Using GPAW with WC, we searched for the biaxial strain in the (0001) plane that brought the density of Al2AsP (R3m) to 3.120 g/cm³, within a tolerance of 0.010 g/cm³. Only the settings -2.4, -1.2, 0, +1.2 and +2.4 % were available for the calculations.

At 0 %, the initial run resulted in 3.062 g/cm³.

The value obtained so far was too low. Since stretching a crystal usually lowers its density, the search moved to -1.2 %, which gave 3.115 g/cm³.

The result was accordingly accepted as matching the target of 3.120 g/cm³, and the search was stopped.